This search goes through 13 crystals that contain phosphorus one at a time, calculating the longitudinal speed of sound with PET-OMat-S in UPET 0.3.1, until one reaches 5.8 km/s within 0.2 km/s. From earlier work, the volume per atom of each candidate is as follows.

| candidate | structure | volume per atom (Å³) |
|---|---|---|
| Ru4GeP | P4mm | 14.300 |
| Al3PN2 | Cmc2_1 | 13.231 |
| TiTa3P4 | Pm-3m | 16.026 |
| BPO4 | I-4 | 10.998 |
| Al5GaSb3As2P | Pm | 26.237 |
| Ga4SbAs2P | Pmm2 | 24.457 |
| Li2AlPTe | P4/mmm | 19.683 |
| In3AsP2 | C222_1 | 27.468 |
| CdCo2Sb2P6O24 | R-3 | 12.999 |
| Ga3In4AsP6 | R3m | 24.467 |
| B3P2N | Cmc2_1 | 9.570 |
| Ga2AsP | R-3m | 18.369 |
| Sc4AsP3 | Pm-3m | 19.289 |

For crystals that contain phosphorus, earlier data show a lower longitudinal speed of sound mostly accompanying a larger volume per atom. That trend informs which candidate comes next. The calculation for Li2AlPTe, the first candidate, gives 4.6 km/s. Too low. Moving to a smaller volume per atom, we try TiTa3P4 (16.026 Å³), which gives 5.4 km/s. By a linear estimate the target sits at a volume per atom of about 14.198 Å³, so the next candidate is Ru4GeP, with 14.300 Å³, the nearest of those left. Result: 5.9 km/s. This crystal meets the target of 5.8 km/s, so no further candidates need checking.